We searched among 13 crystals that contain magnesium for one with a Debye temperature of 304.6 K, within 20.0 K, calculating the Debye temperature with PET-OMat-S+D3(BJ) in UPET for one candidate at a time. For all candidates, the mean atomic mass is available in advance and is summarized below.

| candidate | mean atomic mass (u) |
|---|---|
| Mg5Zn3Te2Se6 (P1) | 65 |
| Mg3Te2Se (P3m1) | 68 |
| Mg3Cd3Te4S2 (Pm) | 82 |
| MgCdGe2P4 (I-4) | 51 |
| MgCdPb2P4 (I-4) | 84 |
| Mg2SeS (P-4m2) | 40 |
| Mg3SiSn2N6 (P31m) | 35 |
| Mg3ZnO4 (P4/mmm) | 25 |
| MgCdSn2P4 (I-4) | 62 |
| MgSn2I3Br3 (P-31m) | 98 |
| Mg3Sb2 (P-3m1) | 63 |
| MgZrN2 (R-3m) | 36 |
| MgPbN2 (R-3m) | 65 |

Among crystals that contain magnesium, earlier results indicate that a higher mean atomic mass is mostly accompanied by a lower Debye temperature. This relation was used to select the next candidate.

For the first candidate, MgSn2I3Br3, we obtain a Debye temperature of 154.7 K. The value falls short of the target, and we therefore selected MgCdPb2P4, whose mean atomic mass of 84 u is lower. Its calculation gives 220.9 K. This is below the target, so we turned to a crystal with a lower mean atomic mass, namely Mg3Cd3Te4S2 (82 u), which gives 181.6 K. The value for Mg3Cd3Te4S2 departs further from the target, against the expected trend, so the mean atomic mass evidently does not determine the outcome on its own. We nevertheless continued the search. As the value lies below the target, the search continued with Mg5Zn3Te2Se6, which has a lower mean atomic mass of 65 u and gives 223.9 K. A straight line through the last two results puts the target at a mean atomic mass of about 33 u. Of the candidates left, Mg3SiSn2N6 comes nearest, with 35 u. It gives 543.2 K. Going by a linear estimate through the last two results, the target lies at a mean atomic mass near 57 u. Among the remaining crystals, MgCdSn2P4 is closest with 62 u, and it gives 298.7 K. Its value matches the target of 304.6 K within the tolerance, so this is the crystal that was sought.